# The band gap of ZrHf3O8 (P-42m) as a function of strain along [001] under uniaxial stress

For ZrHf3O8 (P-42m), we seek the strain along [001] under uniaxial stress at which the band gap equals 6.34 eV within 0.02 eV, using HSE06@PBE calculations in GPAW. The crystal structures had been relaxed with r2SCAN before these calculations. For reference, the available settings are -3, -2, -1 and 0 %, and no others.

We begin at -2 %, which gives 6.23 eV. The value is below the target, and a single run cannot tell the direction, so we try 0 % next. The result is 6.42 eV. From the last two runs, a linear estimate gives roughly -0.8 %. The next run is at -1 %, the nearest available setting, with a result of 6.35 eV. This falls within the tolerance, so the search is complete.